Biaxial strain in the (001) plane as a means of setting the density of RuOsB4 (Pmm2)

This study identifies, by calculation, the biaxial strain in the (001) plane required for the density of RuOsB4 (Pmm2) to equal 9.90 g/cm³ within 0.03 g/cm³. All runs use r2SCAN as implemented in the unnamed plane-wave code. The settings considered here are limited to -2, -1, 0, +1 and +2 %.

The search begins at 0 %, where the value is 10.22 g/cm³.

The present value is too high. Because stretching a crystal usually lowers its density, the appropriate next setting is +2 %, and this yields 9.90 g/cm³. As this matches 9.90 g/cm³ within the tolerance, the procedure is complete after two runs.